Which of 10 crystals of space group R-3m that contain oxygen has an elastic constant C44 of 85.35 GPa, within 3.00 GPa? Candidates are run in turn with SevenNet-l3i5 in SevenNet. The candidates and their volumes per atom, as obtained in earlier calculations, are listed here.

| candidate | volume per atom (Å³) |
|---|---|
| Zr4SiO10 | 10.74 |
| Sc3AlCu2O8 | 11.54 |
| NaCu3O2 | 14.99 |
| YAgO2 | 17.08 |
| Zr2NO | 12.33 |
| ScAgO2 | 14.22 |
| Sc3AlCd2O8 | 12.74 |
| ZnCd4O5 | 12.97 |
| EuAgO2 | 18.20 |
| LaAgO2 | 19.81 |

Among crystals of space group R-3m that contain oxygen, a larger volume per atom has mostly gone with a lower elastic constant C44 in earlier results, and the search uses this to choose the next candidate. The first candidate is LaAgO2. Its elastic constant C44 comes out as 9.76 GPa. The value falls short of the target. Next is ScAgO2, which has a smaller volume per atom (14.22 Å³). Result: 9.92 GPa. The result is too low. Zr4SiO10, with a smaller volume per atom (10.74 Å³), follows and gives 142.61 GPa. A straight line through the two latest points meets the target near a volume per atom of 12.24 Å³, so Zr2NO (12.33 Å³) is chosen. Result: 87.08 GPa. The search ends here with this crystal. Total: four runs.